At which pressure does the longitudinal speed of sound of BAsO4 (I-4) reach 5.759 km/s, within 0.020 km/s? Calculations with PBEsol in Quantum ESPRESSO are used to answer this question. Calculations are available only at the following settings: 0, 3, 6 and 9 GPa.

Starting at 0 GPa gives a value of 5.470 km/s.

Since the first run already used an extreme setting and its result came out too low, there was no choice about the direction of the next step. That step was 3 GPa, with a result of 5.592 km/s.

A linear estimate from the two most recent results points to roughly 7.1 GPa. The closest setting that can be used is 6 GPa, and it yields 5.752 km/s.

The value is acceptably close to 5.759 km/s, and no further runs are required.

Taken together, the runs described above are set out in the table that follows, in chronological order.

| pressure (GPa) | longitudinal speed of sound (km/s) |
|---|---|
| 0 | 5.470 |
| 3 | 5.592 |
| 6 | 5.752 |